This search goes through 12 sheets that contain antimony to find one with a band gap of 0.96 eV within 0.04 eV. Candidates are calculated one by one using vdW-DF-C09 in SIESTA.

From earlier calculations we already know the mean nearest-neighbour distance of every candidate. The values are collected here:

```
candidate,mean nearest-neighbour distance (Å)
In2SbCl,2.89
In2SbBr,2.95
BiSbSe3,2.88
InSbSe3,2.78
NiSb2Te4,2.86
In2SbI,2.99
Sb2Te2Se,2.98
BiSbTe3,3.06
SrSbSe2Br,2.90
ScSbTe2Se,2.89
InSbTe2Se,2.94
In2SbF,2.50
```

Among sheets that contain antimony, a larger mean nearest-neighbour distance mostly goes with a larger band gap, according to earlier results. That helps us decide which candidate to try.

The search begins with In2SbF. Its band gap is 0.73 eV. Too low. We pick InSbSe3, whose mean nearest-neighbour distance is larger at 2.78 Å, and obtain 0.00 eV. The result for InSbSe3 breaks the rule of thumb, a reminder that the mean nearest-neighbour distance is not the only factor. The search continues. We are below the target. The next crystal, BiSbTe3, has a larger mean nearest-neighbour distance (3.06 Å) and gives 0.92 eV. Its value is close enough to 0.96 eV, which makes it the crystal we wanted. The search took three runs.